Biaxial strain in the (0001) plane and the maximum zone-centre phonon frequency without LO shift of MgCl2 (R-3m)

This section asks one question. What biaxial strain in the (0001) plane gives MgCl2 (R-3m) a maximum zone-centre phonon frequency without LO shift of 341.16 cm⁻¹, within 2.00 cm⁻¹? Runs with PBE+D3(BJ) in SIESTA 5.4.2 settle it. Only the settings -1.2, 0, +1.2 and +2.4 % are available for runs.

At +1.2 %, the first run yields 349.76 cm⁻¹. The result exceeds the target. We need a second point to find the direction. At +2.4 % we get 339.77 cm⁻¹. This is close enough to the target of 341.16 cm⁻¹. The search stops here. An interpolation between the runs gives about +2.23 % for exactly 341.16 cm⁻¹.